We determine, through calculations with PBEsol in GPAW 26.7.0, the pressure at which the change in volume per atom of Sr2VSnS6 (P-3m1) equals −3.66 % within 0.30 %. Runs were possible at 1.5, 3, 4.5 and 6 GPa and at no other settings, which limits the question to these points.

The first run, at 3 GPa, gives −6.21 %. Since the value is too low and one point gives no direction, we try 4.5 GPa next, which yields −8.38 %.

Drawing a straight line through the last two results places the target near 1.2 GPa. The run at 1.5 GPa, the nearest possible setting, gives −3.67 %. That is close enough to the target of −3.66 %, and the search is complete after three runs.